## Matching a prescribed minimum direct gap within crystals of three elements

Among 12 crystals of three elements, one with a minimum direct gap of 3.52 eV within 0.09 eV is sought. Candidates are calculated one after another using GLLB-SC in GPAW 26.7.0. The crystal structures were relaxed beforehand with rev-vdW-DF2. For each candidate, the mean atomic mass is available in advance:

| candidate | mean atomic mass (u) |
|---|---|
| Ge3SnS4 (Pm) | 58.10 |
| W2SeS3 (Pm) | 90.47 |
| Ca2SO (P-4m2) | 32.05 |
| WMoTe4 (Cm) | 131.70 |
| SiPbP2 (R3m) | 74.31 |
| CdBi4Te7 (P-3m1) | 153.46 |
| Ge8Se7S (Pm) | 72.87 |
| B6PN5 (R32) | 13.82 |
| Ca3SnI8 (P3m1) | 104.51 |
| CaSnO2 (P4mm) | 47.70 |
| W3MoSe8 (Pmm2) | 106.60 |
| ScB2N3 (Amm2) | 18.10 |

Earlier calculations on crystals of three elements indicate that mean atomic mass and minimum direct gap mostly move in opposite directions: a higher mean atomic mass usually accompanies a smaller minimum direct gap. The candidates are chosen accordingly. Ge3SnS4 is taken first and gives 1.95 eV. This is too low, so a crystal with a lower mean atomic mass is taken next: B6PN5, whose mean atomic mass is 13.82 u. It gives 3.47 eV. With its result inside the tolerance, this crystal is the one sought, and no further candidates are examined.